For B3As2P (Imm2), we vary the biaxial strain in the (100) plane and calculate the mean nearest-neighbour distance with PET-MAD-S 1.6 in UPET until it meets 2.0086 Å, within 0.0010 Å. The search is limited to the settings 0, +0.8, +1.6 and +2.4 %.

The first run, at 0 %, gives 1.9992 Å. Because stretching a crystal usually moves its atoms apart, a result that is too low points to +0.8 % as the next setting. That run gives 2.0079 Å. The target of 2.0086 Å is met within the tolerance, so no further run is needed.